Finding the strain along [001] under uniaxial stress that gives ScInN2 (P4/mmm) the wanted volume per atom

The goal is a volume per atom of 12.540 Å³ for ScInN2 (P4/mmm), within 0.010 Å³. We vary the strain along [001] under uniaxial stress and calculate each setting with PBE in SIESTA 5.4.2. Only 0, +1, +2 and +3 % are available as settings for the runs.

The first run, at 0 %, gives 12.464 Å³. So far the result is too low. We know that stretching a crystal usually gives it more volume, so the next run uses +1 % and gives 12.518 Å³. The last step goes the right way but not far enough, so we continue to +2 %. It gives 12.577 Å³. We find no setting that hits 12.540 Å³. The results for +1 % and +2 % sit on either side of it, both outside the tolerance. Of the two, +1 % is closer, with 12.518 Å³. A straight line through both results crosses 12.540 Å³ near +1.4 %.